# Hunting for a particular maximum zone-centre phonon frequency without LO shift among crystals of three elements

Among 11 crystals of three elements, is there one whose maximum zone-centre phonon frequency without LO shift comes to 620 cm⁻¹, within 30 cm⁻¹? The maximum zone-centre phonon frequency without LO shift of each candidate is worked out in turn, using SevenNet-0 in SevenNet. For each candidate, the volume per atom has already been calculated. Those values are as follows.

```
candidate  structure  volume per atom (Å³)
Pt2SiGe       Pmn2_1                 16.32
NiCuRu          P3m1                 12.31
Al5B3N8           Pm                  8.81
MgTiB4          Pmmm                  8.90
Ni3TeO6           R3                 10.74
FeCoNi2         Pmm2                 11.04
CeRu2Si2      I4/mmm                 17.16
La5YO9            R3                 16.16
CaCu2Se2       P-3m1                 19.94
Ba3Zr2Te7     I4/mmm                 37.72
In2TeN          R-3m                 21.38
```

For crystals of three elements, past results indicate that the volume per atom and the maximum zone-centre phonon frequency without LO shift tend to move in opposite directions. A larger volume per atom therefore points to a lower maximum zone-centre phonon frequency without LO shift, which informs the next choice.

First up is Al5B3N8: its maximum zone-centre phonon frequency without LO shift comes out at 938 cm⁻¹.

The last result is too high. Going to a larger volume per atom means CeRu2Si2, with 17.16 Å³, and its result is 351 cm⁻¹.

From the last two results, the linear estimate is a volume per atom of about 13.33 Å³. NiCuRu comes nearest among those not yet tried, with 12.31 Å³, and gives 260 cm⁻¹.

The result for NiCuRu moved away from the target, against the rule of thumb, so the volume per atom is not all that counts. The search goes on. To bring the value up, the next choice has a smaller volume per atom: MgTiB4, at 8.90 Å³, giving 842 cm⁻¹.

A straight line through the last two results puts the target at a volume per atom of about 10.20 Å³. The nearest of the remaining candidates is Ni3TeO6, at 10.74 Å³, and it gives 606 cm⁻¹.

This is the crystal being sought, so the search ends here.